Matching a required mean nearest-neighbour distance across crystals of space group C2

Using r2SCAN in VASP, we calculated the mean nearest-neighbour distance for one candidate at a time in order to find which of 12 crystals of space group C2 reaches 2.45 Å within 0.04 Å.

The mean atomic mass of every candidate is known in advance and is given in the following table.

```json
[
  {"candidate": "Ta3Si4Ge2", "mean atomic mass (u)": 88.94},
  {"candidate": "MgV2ZnF10", "mean atomic mass (u)": 27.25},
  {"candidate": "NiPd5C2", "mean atomic mass (u)": 76.85},
  {"candidate": "Ta4Nb2CN2", "mean atomic mass (u)": 105.52},
  {"candidate": "Mg2Ge2Sb3As", "mean atomic mass (u)": 79.26},
  {"candidate": "Y2TaNbO8", "mean atomic mass (u)": 48.30},
  {"candidate": "MgZnCo2F10", "mean atomic mass (u)": 28.40},
  {"candidate": "ZrHf5C2", "mean atomic mass (u)": 125.96},
  {"candidate": "ScInSi2O7", "mean atomic mass (u)": 29.81},
  {"candidate": "W3Mo5", "mean atomic mass (u)": 128.91},
  {"candidate": "Hf2Si3Ge", "mean atomic mass (u)": 85.64},
  {"candidate": "TiSiO4", "mean atomic mass (u)": 23.32}
]
```

For crystals of space group C2, previous calculations indicate that those with a higher mean atomic mass mostly also have a larger mean nearest-neighbour distance, and the next candidate was chosen on this basis.

1. We began with MgV2ZnF10, for which the mean nearest-neighbour distance was calculated to be 1.92 Å.
2. With the result below the target, the search moved to Mg2Ge2Sb3As, whose mean atomic mass is higher at 79.26 u, and obtained 2.57 Å.
3. Joining the last two results by a straight line gives a mean atomic mass of approximately 69.66 u for the target. The candidate nearest to this, NiPd5C2 (76.85 u), returned 1.99 Å.

On the basis of the results obtained so far and the rule that guided the search, the sought crystal should have a mean atomic mass between 76.85 u and 79.26 u. None of the untried candidates falls within this range. The closest value found was that of Mg2Ge2Sb3As, at 2.57 Å.